Setting the effective electron mass of HfO2 (Pnma) through the choice of pressure

The aim is the pressure that brings the effective electron mass of HfO2 (Pnma) to 0.93 mₑ, within 0.01 mₑ. Calculations with PBE in VASP answer this. Computations were restricted to 0, 1.5, 3 and 4.5 GPa.

At 0 GPa, the first run yields 0.97 mₑ.

The first run, at the limit of the available settings, gave too high a value. Only the settings on one side are left, and 1.5 GPa is tried next: 0.93 mₑ. The target of 0.93 mₑ is thus met within tolerance, after two runs.